### A target surface energy among films with (001) faces that contain selenium

This search goes through 10 films with (001) faces that contain selenium for a surface energy of 1.243 J/m², within 0.040 J/m². PBEsol calculations in VASP 6.6.1 treat one candidate at a time.

The table lists the mean nearest-neighbour distance of each candidate, taken from earlier calculations.

```
candidate      crystal structure    film  mean nearest-neighbour distance (Å)
Pb3TeSe2(001)               Immm  19.8 Å                               2.9845
OsSe2(001)                  Pa-3   5.9 Å                               2.4018
CdSe2O5(001)                C2/c   7.8 Å                               1.7724
TaSeN(001)                P2_1/c   8.4 Å                               2.1430
RuSe2(001)                  Pa-3   5.9 Å                               2.3867
KHgSe(001)                  C2/m   7.2 Å                               2.9255
HfSnSe4(001)              I4_1/a   6.9 Å                               2.6159
PdSeS(001)                P2_1/c  11.6 Å                               2.2688
TeSe(001)                 P4/mmm   9.4 Å                               2.7934
MgSe(001)              rock salt  16.3 Å                               2.6822
```

Among films with (001) faces that contain selenium, a larger mean nearest-neighbour distance has mostly gone with a lower surface energy in earlier results. The choice follows this trend.

The first candidate is TeSe(001), with a surface energy of 0.198 J/m². Since the value is too low, TaSeN(001) is tried next for its smaller mean nearest-neighbour distance of 2.1430 Å. It gives 1.335 J/m². A linear estimate from the last two results gives a mean nearest-neighbour distance of about 2.1956 Å. The closest remaining candidate is PdSeS(001), with 2.2688 Å. It gives 0.607 J/m². The search stops here. Judging by the results and the rule that guided the search, a crystal with 1.243 J/m² should have a mean nearest-neighbour distance from 2.1430 Å to 2.2688 Å. No candidate still untried has a mean nearest-neighbour distance in that window. The closest was TaSeN(001), with 1.335 J/m².